The aim is to find, among 12 crystals that contain nickel, one with a density of states near the Fermi level of 0.50 states/eV per atom to within 0.02 states/eV per atom. I compute the density of states near the Fermi level for one candidate at a time using PBEsol in CP2K 2026.2. Before these calculations, I relaxed the crystal structures with a different method, r2SCAN. Each candidate's mean atomic mass is known in advance, as listed in the following table.

```
candidate,mean atomic mass (u)
Hf2VNiSi4 (Pm),72.4
Ni2Ir3RuSi3 (P3m1),97.7
Ni4SiGe3 (Pm),60.1
Ni2Pd2SiGe3 (Pm),72.0
HfNiPd2Si4 (Pm),70.3
NiPtSi2 (Pmn2_1),77.5
HfNiPt2Si4 (Pm),92.5
In2Ni3Au (P6/mmm),100.4
NiHO2 (Cmcm),22.9
GaNiPdAs (Pmn2_1),77.4
Zr2Ni (I4/mcm),80.4
MgNi2Sn (Heusler),65.1
```

Among crystals that contain nickel, a higher mean atomic mass has mostly gone with a higher density of states near the Fermi level in earlier results, and I rely on this to choose among the candidates. I start with Hf2VNiSi4, whose density of states near the Fermi level comes out as 0.54 states/eV per atom. The value lies above the target, so I select HfNiPd2Si4, with a lower mean atomic mass of 70.3 u. I find 0.50 states/eV per atom. This crystal is the one sought, as its value is close enough to 0.50 states/eV per atom to meet the tolerance.